Finding a crystal with a set effective hole mass among sheets that contain indium

Runs with r2SCAN+rVV10 in VASP 6.6.1 are used to find a crystal with an effective hole mass of 0.600 mₑ, within 0.100 mₑ. There are 8 sheets that contain indium to choose from, and they are calculated one at a time. The table shows the band gap for each candidate. These values were obtained in earlier calculations.

```
candidate               form  band gap (eV)
ScInTe3         single layer          0.838
InSe            single layer          2.051
InTe                2 layers          1.336
GaInSe3         single layer          0.822
GaInS2          single layer          2.463
Ga3In3Te2Se4    single layer          1.832
AlGa2In3Te2Se4  single layer          1.787
Al3In3Te2Se4    single layer          1.921
```

For sheets that contain indium, earlier results link band gap and effective hole mass. A higher value of one mostly comes with a higher value of the other. The choice of candidates follows this.

The first candidate is GaInS2. Its effective hole mass comes out as 3.452 mₑ.

Too high a value calls for a smaller band gap. The next candidate is InTe, at 1.336 eV. The result is 2.002 mₑ.

This is above the target. The next crystal is GaInSe3, whose band gap of 0.822 eV is smaller. It gives 0.569 mₑ.

The target of 0.600 mₑ is reached within the tolerance. This crystal is the answer, found after three runs.